**Controlling the minimum direct gap of Se (P3_121) with the biaxial strain in the (0001) plane**

For Se (P3_121), we look for the biaxial strain in the (0001) plane that brings the minimum direct gap to 0.24 eV, allowing a tolerance of 0.01 eV. Each run is a PBE+D3(BJ) calculation in VASP 6.6.1. The settings open to us are limited to -2.4, -1.6, -0.8 and 0 %, so only these can be considered.

At −1.6 %, the first calculation yields 0.33 eV.

The value is above the target. With only one run we cannot yet tell the direction, so we try −2.4 % next, which gives 0.25 eV. Since this falls within the tolerance, the search ends after two runs.